Using VASP 6.6.1 with PBE, runs at several values of the pressure are made until the maximum zone-centre phonon frequency without LO shift of PbSb2O6 (P-31m) is within 1.00 cm⁻¹ of 640.97 cm⁻¹. Runs are available only at the following settings: 0, 1.5, 3, 4.5 and 6 GPa.

The first run, at 0 GPa, gives 621.03 cm⁻¹. The search started at one end of the range of settings. That first value was too low, so the search has to head the other way. Trying 1.5 GPa gives 627.67 cm⁻¹.

A linear estimate from the last two runs points to about 4.5 GPa. The run is made at 4.5 GPa, the nearest available setting, and yields 640.91 cm⁻¹. That is within the tolerance of the target, so the search ends after three runs in total.